Adjusting the strain along [11-20] under uniaxial stress to reach a set uniaxial stress in SiC (P6_3mc)

The aim was to find the strain along [11-20] under uniaxial stress for which SiC (P6_3mc) has a uniaxial stress of −15.38 GPa, to a tolerance of 1.00 GPa. Calculations were carried out with PBE in VASP 6.6.1. Runs are available at -3, -1.5, +1.5 and +3 % and at no other settings.

An initial calculation at +1.5 % returned 6.62 GPa. The current result was too high, and given that more stretching needs more tensile stress, the appropriate next setting was −3 %. This run returned −14.88 GPa. The result is within the tolerance, and no further runs were needed. In total the search took two runs.